This search looks for the strain along [11-20] under uniaxial stress that gives BN (P6_3/mmc) a minimum direct gap of 3.555 eV, within 0.006 eV. All runs use rev-vdW-DF2 in Quantum ESPRESSO. Calculations can be done for 0, +1, +2 and +3 % and for no other settings.

First setting +1 %. The value comes out as 3.526 eV. The value lies below the target. A second run at +3 % should show the direction. It gives 3.438 eV. By a straight line through the last two results, the target lies near +0.3 %. 0 % is the closest setting available. It yields 3.557 eV. This is within the tolerance. The search ends here.